Which of the 13 crystals that contain sodium has a shear modulus of 10.64 GPa, to within 1.00 GPa? Calculations with PBE in VASP answer this, taking one candidate at a time. The formation energy of each candidate is known from earlier calculations and is listed below.

```
candidate           structure  formation energy (eV/atom)
NaS                     P-62m                     -0.8331
CsNaI2                  P-3m1                     -1.4674
NaAgBrCl                  R3m                     -1.0692
NaCd3                   Fm-3m                     -0.0808
Na2ClF                 P4/mmm                     -2.1575
BaNa2MgPNO8                P3                     -1.9108
Na2CdGe                 F-43m                     -0.0981
NaSbO3       cubic perovskite                     -1.4709
NaLiPtH4                I-4m2                     -0.3711
Na3BrCl2                 Immm                     -1.7657
NaTiAgWO6                  R3                     -2.0787
Na3CuBr4                P-43m                     -1.2582
NaLiHg                  P-6m2                     -0.1864
```

Rule from earlier results, limited to crystals that contain sodium: a higher formation energy mostly goes with a lower shear modulus. This rule guides the choice. Starting with NaCd3, the calculated shear modulus is 8.32 GPa. Too low. Next: NaLiHg, with a lower formation energy (-0.1864 eV/atom). Result: 7.90 GPa. Deviation: the result for NaLiHg lies further from the target, although its formation energy suggested otherwise. The formation energy is not decisive by itself. The search is continued. Since the value lies below the target, NaLiPtH4 is chosen for its lower formation energy of -0.3711 eV/atom. It yields 10.89 GPa. With 10.89 GPa, NaLiPtH4 meets the target of 10.64 GPa after three runs.